## Finding a wanted mean nearest-neighbour distance among crystals of space group Fmm2 that contain arsenic

The question is which of 10 crystals of space group Fmm2 that contain arsenic has a mean nearest-neighbour distance of 2.72 Å, within 0.02 Å. I calculated the mean nearest-neighbour distance for one candidate at a time, with PBE in VASP. The mean atomic mass is already known for each candidate. Here it is:

```
candidate	mean atomic mass (u)
AlGaIn2As4	78
Li2Ag2Sn2SbAs3	81
Li2Au2Sn2Sb3As	109
Be6BiAsP2	40
Al3GaAs2N2	41
Li2Hg2Sn2Sb3As	109
Ga4In4SbAs5P2	81
Al2In2Sb3As	90
Ni8BiSbAs6	78
Al2In2SbAs3	79
```

Earlier results for crystals of space group Fmm2 that contain arsenic show that those with a higher mean atomic mass mostly have a larger mean nearest-neighbour distance. I used that to choose among the candidates.

The search began with Al3GaAs2N2. That gives 2.11 Å.

This falls short. Li2Au2Sn2Sb3As has a higher mean atomic mass, 109 u, so I tried it next. It gives 2.71 Å.

That matches the target of 2.72 Å. The search ends with this crystal, after two runs.